## Matching a required transverse speed of sound among crystals of space group C2/m

One at a time, candidates from 14 crystals of space group C2/m are calculated with PET-OMat-S in UPET 0.3.1 until one shows a transverse speed of sound of 1.73 km/s, within 0.10 km/s. Earlier calculations give the mean nearest-neighbour distance of each candidate, as listed below.

| candidate | mean nearest-neighbour distance (Å) |
|---|---|
| Fe5SnN6 | 2.010 |
| CoNi5 | 2.471 |
| TiNbAl6 | 2.711 |
| Sc3AlInN5 | 2.176 |
| ZrPt2SnS8 | 2.446 |
| Mn2Fe5Co | 2.445 |
| Zr2NbWC4 | 2.248 |
| GeBiSbTe4 | 2.956 |
| MnPbS2 | 2.723 |
| Pb5SeS4 | 3.004 |
| CrAl8Mo | 2.657 |
| Ti2SiGe | 2.620 |
| AlGaInTe3 | 2.922 |
| Ga2Ni3Sn2 | 2.473 |

Earlier results for crystals of space group C2/m show that those with a larger mean nearest-neighbour distance mostly have a lower transverse speed of sound. This relation guides the choice among the candidates.

CoNi5 is taken first, with a result of 3.29 km/s. The value exceeds the target, so the search moves to a larger mean nearest-neighbour distance, taking AlGaInTe3 (2.922 Å). Its result is 1.89 km/s. By a linear estimate, a mean nearest-neighbour distance of about 2.974 Å should meet the target. Among the remaining crystals, GeBiSbTe4 lies nearest with 2.956 Å. Its result is 1.21 km/s. After three runs, the search closes without a crystal of the required kind. The rule applied throughout, together with the values obtained, points to a mean nearest-neighbour distance between 2.922 Å and 2.956 Å, yet no remaining candidate lies in that range. Of the computed crystals, AlGaInTe3 comes nearest, with 1.89 km/s.